For GaAl3N4 (P-43m) we set out to find the biaxial strain in the (001) plane at which its volume per atom reaches 10.62 Å³, within 0.02 Å³, by calculation with PBEsol in VASP 6.6.1. The calculations could only be carried out at -1.6, -0.8, 0, +0.8 and +1.6 %, so the answer has to be read from these settings.

The search opened with a run at +1.6 %, which gave 10.84 Å³.

The value obtained so far was too high, and since stretching a crystal usually gives it more volume, the search moved to 0 %, which gave 10.70 Å³.

Drawing a straight line through the two most recent results puts the target near −0.91 %. We therefore chose −0.8 %, which is as close as the settings allow, and found 10.62 Å³.

That is close enough to the target of 10.62 Å³, and no further runs were needed.